Find, among 13 crystals that contain copper, one with a bulk modulus of 90.3 GPa within 4.0 GPa. Each candidate is calculated in turn with PBE in VASP. Below, formation energy for each candidate, taken from earlier calculations.

| candidate | formation energy (eV/atom) |
|---|---|
| NbCu (NiAs type) | 0.580 |
| ScCuSeO (Pmm2) | −1.572 |
| Al2CuAg (R3m) | −0.035 |
| Sc3CuSe2S3 (P-62m) | −1.197 |
| ScCuTeO (Pmm2) | −1.382 |
| GaInCu2O4 (P2/m) | −1.204 |
| Al4CuIr (I422) | −0.428 |
| NiCu3 (Cu3Au type) | 0.012 |
| Co2Cu (CdI2 type) | 0.072 |
| Na3CuI4 (P-43m) | −1.035 |
| MnAlCoCu (P4mm) | −0.178 |
| ScInCu2 (Heusler) | −0.317 |
| CuAuSn8 (C222) | −0.026 |

Guide: in earlier results for crystals that contain copper, the bulk modulus is mostly higher where the formation energy is higher.

The first candidate is MnAlCoCu, with a bulk modulus of 141.5 GPa.

Since the value is too high, Na3CuI4 follows, its formation energy being lower at −1.035 eV/atom. It yields 14.3 GPa.

By a straight line through the last two points, the target needs a formation energy near −0.523 eV/atom. Al4CuIr, with −0.428 eV/atom, is closest among the rest and yields 128.3 GPa.

After three runs, the search for 90.3 GPa stops without a match. The results and the search rule require a formation energy between −1.035 eV/atom and −0.428 eV/atom, and none of the remaining candidates lies in that interval. The nearest value found was 128.3 GPa, for Al4CuIr.